At which biaxial strain in the (010) plane does the in-plane stress of CdCuAg (Imma) come to -1.28 GPa, within 0.20 GPa? Calculations with PBEsol in GPAW 26.7.0 give the answer. Results can be looked up for the settings -2, -1, +1 and +2 %, but not for any intermediate setting.

The search begins with a run at +2 %. The result is 2.02 GPa.

Given that the value is too high and that more stretching needs more tensile stress, the appropriate next setting is +1 %. It yields 1.04 GPa.

A straight line through the last two runs reaches the target at about -1.4 %. The nearest setting available is -1 %, which gives -1.30 GPa.

With this result the target of -1.28 GPa is met, and the search ends.

All runs mentioned above appear in the table below, listed in the order in which they were made.

```
strain (%)	in-plane stress (GPa)
2	2.02
1	1.04
-1	-1.30
```